The search covers 11 crystals that contain oxygen and seeks a band gap of 4.482 eV, within 0.200 eV. Each step is one PBE+D3 calculation in CP2K. For all candidates, the mean atomic mass is already available:

<table>
<tr><th>candidate</th><th>structure</th><th>mean atomic mass (u)</th></tr>
<tr><td>LuGa3O6</td><td>Cm</td><td>48.01</td></tr>
<tr><td>CO2</td><td>Fddd</td><td>14.67</td></tr>
<tr><td>GeO2</td><td>P6_222</td><td>34.88</td></tr>
<tr><td>GaInO3</td><td>Cm</td><td>46.51</td></tr>
<tr><td>LiP2HO6</td><td>R32</td><td>16.59</td></tr>
<tr><td>SnO2</td><td>P6_3mc</td><td>50.24</td></tr>
<tr><td>CsLiSO</td><td>P3m1</td><td>46.98</td></tr>
<tr><td>Si2N2O</td><td>Cmc2_1</td><td>20.04</td></tr>
<tr><td>SrBiSbO6</td><td>P312</td><td>57.15</td></tr>
<tr><td>LiH2BrO</td><td>Cmcm</td><td>20.97</td></tr>
<tr><td>SrCO3</td><td>Pnma</td><td>29.53</td></tr>
</table>

In earlier results for crystals that contain oxygen, mean atomic masses and band gaps mostly move in opposite directions. A higher mean atomic mass thus suggests a smaller band gap. CsLiSO is calculated first and gives 0.731 eV. The result is below the target. A lower mean atomic mass is needed, so CO2 (14.67 u) comes next and gives 5.303 eV. Drawing a straight line through the last two results gives a mean atomic mass of about 20.47 u. The closest remaining crystal is Si2N2O, at 20.04 u, with 5.763 eV. Against the rule of thumb, the result for Si2N2O lies further from the target. Mean atomic mass alone does not decide the outcome, and the search goes on. Since the value is too high, the next candidate has a higher mean atomic mass: GeO2, with 34.88 u. Result: 2.924 eV. Linear estimate from the last two results: mean atomic mass about 26.74 u. The nearest remaining candidate, SrCO3 at 29.53 u, gives 4.456 eV. With this result the target 4.482 eV is met, and this crystal is the answer.